### Finding the right pressure for the lattice parameter a of MgGeO3 (C2/c)

Our aim was to tune the pressure until the lattice parameter a of MgGeO3 (C2/c) came within 0.007 Å of 9.439 Å. All runs were done in SIESTA 5.4.2 with PBEsol+D3(BJ). Our choice was restricted to the settings we could actually run, which were 0, 1.5, 3, 4.5 and 6 GPa.

We started at 0 GPa and got 9.578 Å. Our current value is too high. From physics we expect that pressure usually shortens the lattice parameters. Following that, we chose 3 GPa, and it gave 9.505 Å. From a straight line through the last two runs we expect the target at about 5.7 GPa. The nearest setting is 6 GPa, giving 9.442 Å. This is close enough to 9.439 Å, and we are done after three runs.